## Adjusting the biaxial strain in the (0001) plane to give AlGaO3 (R3c) a chosen strain normal to the plane

Here I looked for the biaxial strain in the (0001) plane that gives AlGaO3 (R3c) a strain normal to the plane of -1.032 %, allowing a deviation of 0.100 %. All runs used MACE-MPA-0 in MACE. Since the calculations can only be done at -1.6, -0.8, +0.8 and +1.6 %, the question really comes down to which of these settings gets closest.

I started at +0.8 %, which gives -0.524 %.

The current result is too high, and a crystal that is stretched in a plane usually gets thinner across it. Putting those two together, the next setting to try was +1.6 %. It gave -1.036 %.

This is close enough to the target of -1.032 %, and the search ends after two runs.